The aim is to find, among 9 crystals that contain fluorine, a crystal whose band gap is 4.6 eV, to within 0.2 eV. Candidates are calculated one after the other using PBE in VASP. The formation energy of each candidate comes from earlier calculations and is collected in the following table.

| candidate | structure | formation energy (eV/atom) |
|---|---|---|
| LaF3 | Pnma | -4.17 |
| CsKGaAgF6 | F-43m | -2.42 |
| MgCdF4 | Cmmm | -2.83 |
| BaGaCuF6 | P312 | -2.65 |
| BaSnF6 | R-3 | -3.08 |
| BaWF6 | Fm-3m | -2.88 |
| Cs2GaAgF6 | Fm-3m | -2.43 |
| Cd2SnF6 | Cmmm | -2.19 |
| BaNaGaF6 | P312 | -3.12 |

Among crystals that contain fluorine, a higher formation energy has mostly gone with a smaller band gap in earlier results. That is a useful guide for picking the next candidate. The first crystal calculated is BaWF6. Its band gap is 0.0 eV. Too low. Moving to a lower formation energy, the next choice is LaF3 (-4.17 eV/atom), which yields 6.3 eV. Since the result is above the target, a crystal with a higher formation energy comes next. BaNaGaF6, at -3.12 eV/atom, gives 6.0 eV. To bring the value down, a crystal with a higher formation energy is needed. BaSnF6, with a formation energy of -3.08 eV/atom, gives 5.5 eV. After four runs, the search ends without a match. The results so far and the rule that guided the search point to a formation energy between -3.08 eV/atom and -2.88 eV/atom, but none of the untried candidates falls in that range. The closest result was that of BaSnF6, at 5.5 eV.